The question is which of 11 crystals of two elements has a bulk modulus of 42 GPa, within 7 GPa. To answer it, the bulk modulus is calculated with PBE in CP2K, one candidate after the other.

The mean nearest-neighbour distance of each candidate is known from earlier calculations and is listed below.

```
candidate         mean nearest-neighbour distance (Å)
HfO2 (rutile)                                  2.0863
WN (WC type)                                   2.1955
TiGe (rock salt)                               2.6016
InSb (P4/mmm)                                  3.3516
NbMo2 (I4/mmm)                                 2.7641
SiC (R-3m)                                     1.7640
PtP2 (C2/c)                                    2.2737
OsP2 (Pnnm)                                    2.2912
Si2Sn (I-4m2)                                  2.5158
IrSi (P2_13)                                   2.4816
Al4Cd (R-3m)                                   2.8567
```

Within crystals of two elements, those with a larger mean nearest-neighbour distance have mostly shown a lower bulk modulus in earlier results, and this guides the search.

For SiC, the first candidate, the calculated bulk modulus is 192 GPa. The result lies above the target. The next candidate therefore has a larger mean nearest-neighbour distance: IrSi, at 2.4816 Å, which gives 246 GPa. For IrSi, the result moved away from the target. This shows that the mean nearest-neighbour distance is not the whole story. The search goes on from here. To bring the value down, the search moves to a larger mean nearest-neighbour distance. With 2.8567 Å, Al4Cd is chosen, and it gives 64 GPa. Too high. A larger mean nearest-neighbour distance should help, so InSb (3.3516 Å) comes next and yields 44 GPa. With this result, the search has found its crystal after four runs.